Which of 9 crystals that contain tellurium has a minimum direct gap of 2.1 eV, within 0.1 eV? The minimum direct gap is calculated with GLLB-SC in GPAW, one candidate at a time. All structures used here come from an earlier relaxation with HSE06.

Each candidate's mean atomic mass is known beforehand:

| candidate | structure | mean atomic mass (u) |
|---|---|---|
| Mg3CdTe4 | P-43m | 87.0 |
| GeTe | R3m | 100.1 |
| AgInTe2 | I-42d | 119.5 |
| AlCuTe2 | I-42d | 86.4 |
| BeTe | zinc blende | 68.3 |
| Mg2ZnCdTe4 | Cm | 92.1 |
| NaGa2AgTe4 | I-4 | 97.6 |
| CdTe | wurtzite | 120.0 |
| AlAgTe2 | I-42d | 97.5 |

Among crystals that contain tellurium, a higher mean atomic mass has mostly gone with a smaller minimum direct gap in earlier results. The search uses this to pick candidates.

The search begins with Mg2ZnCdTe4, whose minimum direct gap is 2.5 eV. Too high, so a higher mean atomic mass is wanted next. AlAgTe2, with 97.5 u, gives 2.3 eV. A straight line through the last two results puts the target at a mean atomic mass of about 102.9 u. Of the crystals left, GeTe comes nearest, at 100.1 u, and gives 1.1 eV. Below the target. Next is NaGa2AgTe4, with a mean atomic mass of 97.6 u, which is lower. The calculation gives 1.5 eV. The runs are finished, with no crystal reaching the target. The search rule and the results collected so far suggest a mean atomic mass between 97.5 u and 97.6 u. Among the candidates not yet tried, none falls between these two values. The best result came from AlAgTe2, at 2.3 eV.